An ionisation energy of 7.2 eV, within 0.1 eV, is looked for among 10 films with (001) faces that contain oxygen. Candidates are calculated singly with r2SCAN in VASP 6.6.1. From earlier calculations, the following values of band gap are available for the candidates:

| candidate | crystal structure | film | band gap (eV) |
|---|---|---|---|
| MgZnO2(001) | I4_1/amd | 10.6 Å | 1.980 |
| BaCuO2(001) | Cmcm | 4.0 Å | 0.622 |
| Y2HfO5(001) | Cmcm | 10.8 Å | 3.669 |
| LaLuO3(001) | P2_1/m | 13.3 Å | 3.198 |
| YAsO4(001) | I4_1/a | 5.6 Å | 4.565 |
| Al2Ga2GeO8(001) | C2/m | 15.2 Å | 2.117 |
| BaO2(001) | I4/mmm | 16.9 Å | 2.811 |
| TaFeO4(001) | P2_1/c | 7.6 Å | 0.708 |
| BiPO4(001) | Cmcm | 10.8 Å | 4.393 |
| MgO(001) | rock salt | 12.6 Å | 4.325 |

Previous calculations on films with (001) faces that contain oxygen mostly show a higher ionisation energy for those with a larger band gap. The search was guided accordingly.

The search is started with LaLuO3(001). Its ionisation energy is found to be 4.2 eV.

With the result below the target, YAsO4(001) is calculated next, as its band gap of 4.565 eV is larger. This yields 7.7 eV.

Following a straight line through the last two results, a band gap of about 4.370 eV should fit. BiPO4(001), with 4.393 eV, is the nearest remaining and gives 7.5 eV.

With the result above the target, MgO(001) is calculated next, as its band gap of 4.325 eV is smaller. This yields 5.5 eV.

Search outcome: no match. According to the guiding rule and the values computed so far, the wanted crystal should have a band gap in the range 4.325 eV to 4.393 eV. No candidate left untested falls within this range. The closest value, 7.5 eV, was given by BiPO4(001).